Reaching a target strain normal to the plane in MoO3 (P2_1/c) by varying the biaxial strain in the (001) plane

Which biaxial strain in the (001) plane gives MoO3 (P2_1/c) a strain normal to the plane of -0.12 %, within 0.01 %? We find out by calculation with PBEsol in the unnamed code. Only the settings -1, -0.5, +0.5 and +1 % are open to us.

At -0.5 %, the first run yields 0.10 %. So far the value is too high. We know that a crystal that is stretched in a plane usually gets thinner across it. The search therefore moves to +1 %. The result is -0.14 %. The target lies between the results at -0.5 % and +1 %. So the next run is at +0.5 %, between the two. It gives -0.12 %. This meets the target within the tolerance. The search took three runs.